Goal: find a crystal among 11 crystals of space group Pm-3m with a volume per atom of 21.013 Å³ ± 0.700 Å³. Each candidate gets its own LAK run in VASP.

The mean atomic mass is already known for each candidate:

| candidate | mean atomic mass (u) |
|---|---|
| Mg3SnO4 | 32 |
| Sb | 122 |
| Al4P3N | 27 |
| Sc3GaO | 44 |
| Ni3HgC | 78 |
| TiGa3N4 | 39 |
| LaPd3B | 94 |
| ScCo3C | 47 |
| Sr3SbN | 80 |
| Y3MgO | 61 |
| Lu3MgO | 113 |

The choice leans on earlier results for crystals of space group Pm-3m, where a higher mean atomic mass has mostly meant a larger volume per atom. I started with Al4P3N, which gives a volume per atom of 14.268 Å³. Too low. Going to a higher mean atomic mass, I picked ScCo3C (47 u), which gives 11.198 Å³. With ScCo3C, the result moved off target despite its mean atomic mass. The search goes on. Being below the target, the result calls for a higher mean atomic mass. The next candidate, LaPd3B at 94 u, gives 17.952 Å³. A linear estimate from the two most recent results suggests a mean atomic mass of approximately 115 u. The nearest remaining candidate is Lu3MgO, with 113 u, which yields 21.122 Å³. This result fits, so this crystal is the answer and the search ends.